Here the goal is a density of 12.228 g/cm³ for FeIrP (Amm2), within 0.010 g/cm³, and the setting to vary is biaxial strain in the (001) plane. All runs use PET-OMat-S in UPET. Keep in mind that calculations could only be done for -3, -2, -1 and 0 %.

Starting at 0 %, the result is 12.043 g/cm³. The value so far is too low. Since stretching a crystal usually lowers its density, the next setting to try is -2 %, which gave 12.223 g/cm³. That is within tolerance of the target, so the search stops here.